# Search among crystals of space group I-4 for a specified value of the minimum direct gap

Calculations with r2SCAN+D3(BJ) in the unnamed plane-wave code are used to find, among 13 crystals of space group I-4, a crystal whose minimum direct gap equals 0.75 eV to within 0.10 eV. Only one candidate is calculated at a time. The mean atomic mass of each candidate is already known and is listed in the following table.

| candidate | mean atomic mass (u) |
|---|---|
| CuAg2PS4 | 55 |
| Zn2SiGeP4 | 44 |
| Sr2SiGeN4 | 41 |
| Al2GaInN4 | 37 |
| ScNbS4 | 44 |
| NbSbS4 | 57 |
| LiIn2AgTe4 | 107 |
| Zn2SiGeAs4 | 66 |
| InAgGeSe4 | 87 |
| Mg2SiGeN4 | 26 |
| Zn2SiGeSb4 | 90 |
| CuAu2PS4 | 77 |
| LiIn2AgSe4 | 83 |

Earlier results for crystals of space group I-4 show that those with a higher mean atomic mass mostly have a smaller minimum direct gap. This was used to guide the choice of candidates. Starting with CuAg2PS4, a value of 1.68 eV is obtained. With the result above the target, CuAu2PS4 is selected next for its higher mean atomic mass of 77 u. This yields 0.81 eV. This is within the tolerance of the target, 0.75 eV, and this crystal is therefore identified as the one sought. The search ended after two runs.